Among 11 crystals of 5 elements, we calculate the effective electron mass of one candidate at a time with mBJ in VASP 6.6.1, looking for one within 0.02 mₑ of 0.16 mₑ. For the geometry, an earlier relaxation with r2SCAN was used. The band gap of every candidate is known from previous calculations. Here they are:

```
candidate      structure  band gap (eV)
ScAlGa2In4O12         P1            3.5
Ba3SrTaNbO9         P3m1            4.1
MgAg2HgAs2S6          P1            2.2
KNaH2SeS              Pm            4.6
Mg2GeSnAs3P           P1            1.7
NaCdAgSiS4           I-4            2.8
BaSrZrSnO6           I-4            5.2
NaZnCO3F           P-6m2            6.0
Zn3CdTeSeS2           Cm            1.8
K2Na2H4SeS3           Cm            5.1
Mg2GeSnAs2P2          C2            1.9
```

The choice is guided by a pattern seen earlier in crystals of 5 elements. Those whose band gap is larger mostly have a larger effective electron mass.

First up is MgAg2HgAs2S6, and its effective electron mass is 0.68 mₑ. The value lies above the target. A crystal with a smaller band gap should help, so Mg2GeSnAs3P (1.7 eV) is next, giving 0.16 mₑ. This crystal fits the target of 0.16 mₑ, and the search ends here.